# Setting the mean nearest-neighbour distance of Fe5Co4Ni (R-3m) by varying the biaxial strain in the (0001) plane

Which biaxial strain in the (0001) plane gives Fe5Co4Ni (R-3m) a mean nearest-neighbour distance of 2.3947 Å, within 0.0010 Å? We address this with PBEsol calculations in VASP 6.6.1. Calculations are available only at 0, +0.75, +1.5 and +2.25 %.

At +2.25 %, the first calculation yields 2.3858 Å.
The first run used a setting at one end of the range and gave a value that is too low. Only settings on one side remain. The next run therefore uses +1.5 %, which gives 2.3941 Å.
The target, 2.3947 Å, is thus met within the tolerance. In total the search took two runs.